# Finding the biaxial strain in the (001) plane at which ZrCoMoSi2 (I-4m2) reached a chosen density

This search looked for the biaxial strain in the (001) plane that gave ZrCoMoSi2 (I-4m2) a density of 6.56 g/cm³, within 0.01 g/cm³. The density was calculated with MACE-MPA-0, using MACE 0.3.16. We were able to run the calculations at -0.5, 0, +0.5 and +1 % and at no other settings.

The search began at 0 %, with a result of 6.59 g/cm³.

At this point the value was too high. From physics, stretching a crystal usually lowers its density. Following this, +0.5 % was run next and gave 6.56 g/cm³. At +0.5 % the value was 6.56 g/cm³, which met the target. The search took two runs.